At what biaxial strain in the (11-20) plane would the net spin moment per atom of CoRh (R-3m) reach 1.21 μB, within 0.01 μB? Calculations with PBE in VASP were used to find out. Only a fixed set of settings was available for the simulations: 0, +1.2, +2.4 and +3.6 %.

The first run, at 0 %, gave 1.15 μB. An extreme setting opened the search and produced a value below the target. The next step therefore went the only way left, to +2.4 %, where the result was 1.21 μB. That was close enough to 1.21 μB, and the search ended after two runs.